Goal: find the strain along [010] under uniaxial stress at which HfTi2CrN4 (Cmmm) has a density of 8.019 g/cm³, give or take 0.005 g/cm³. Method: PET-OMat-S in UPET. The runs are limited to the following settings: -1, -0.5, 0, +0.5 and +1 %.

First run at 0 %: 7.998 g/cm³. Stretching a crystal usually lowers its density. Given that the value is too low, -0.5 % is the sensible next setting, and it gives 8.022 g/cm³. Good enough. The search ends here, after two runs in total. Interpolated, the setting for exactly 8.019 g/cm³ is about -0.437 %.